**Finding the pressure at which SiGeSn2 (P3m1) reaches a target volume per atom**

Here the pressure is varied until the volume per atom of SiGeSn2 (P3m1) comes to 28.951 Å³, allowing 0.100 Å³ either way. Each run is an RPBE calculation in VASP 6.6.1. Of all the settings one might want, only 0, 1.5, 3 and 4.5 GPa can actually be computed.

The first calculation is at 4.5 GPa and yields 27.532 Å³.

So far the result is too low, and because pressure lowers the volume per atom, the search moves to 3 GPa. That run gives 28.188 Å³.

The linear estimate from the last two runs is about 1.3 GPa. The nearest setting I can use is 1.5 GPa, and it gives 28.950 Å³.

That falls within the tolerance around the target, which ends the search.